## Search among films with (11-20) faces that contain platinum for a wanted work function

Among 11 films with (11-20) faces that contain platinum, we looked for a crystal with a work function of 4.863 eV, within 0.040 eV. Each candidate was calculated separately with PBE in the unnamed plane-wave code. We started from the mean nearest-neighbour distance of the candidates, which earlier calculations had already provided, as given below.

| candidate | crystal structure | film | mean nearest-neighbour distance (Å) |
|---|---|---|---|
| LuScPt2Bi2(11-20) | R3m | 7.0 Å | 2.7791 |
| Cu3AgPt(11-20) | R3m | 4.1 Å | 2.5296 |
| SrPtAs(11-20) | P6_3/mmc | 8.6 Å | 2.6665 |
| PdPtF6(11-20) | R-3 | 5.3 Å | 1.9288 |
| FeNi4Pt2(11-20) | R-3m | 4.0 Å | 2.4294 |
| Al3Ni2Pt2Ge3(11-20) | – | 8 Å, Ge at the surface | 2.4661 |
| CuPt(11-20) | R-3m | 6.8 Å | 2.5928 |
| PtTeSe(11-20) | P3m1 | 9.8 Å | 2.5282 |
| CoNiPt(11-20) | P3m1 | 5.3 Å | 2.4158 |
| GaHg2PtPb2(11-20) | R-3m | 9.5 Å | 2.8609 |
| Al3NiPt(11-20) | – | 8 Å, Al at the surface | 2.4697 |

Among films with (11-20) faces that contain platinum, earlier results indicated that the work function was mostly smaller where the mean nearest-neighbour distance was larger. The search was guided by this. We started with PdPtF6(11-20), which gave 7.740 eV. The result was above the target, and we moved to a larger mean nearest-neighbour distance with Cu3AgPt(11-20) (2.5296 Å), which gave 4.622 eV. A linear estimate from the last two results placed the target near a mean nearest-neighbour distance of 2.4832 Å. The closest remaining candidate was Al3NiPt(11-20) (2.4697 Å), which gave 4.678 eV. The value fell short of the target, so the search turned to a crystal with a smaller mean nearest-neighbour distance, FeNi4Pt2(11-20) at 2.4294 Å. The result was 4.759 eV. The result was below the target, and we moved to a smaller mean nearest-neighbour distance with CoNiPt(11-20) (2.4158 Å), which gave 4.766 eV. No crystal was found. The guiding rule, together with the values obtained so far, narrowed the expected mean nearest-neighbour distance to the range from 1.9288 Å to 2.4158 Å, yet no candidate left untried lay within it. The nearest value came from CoNiPt(11-20), which gave 4.766 eV.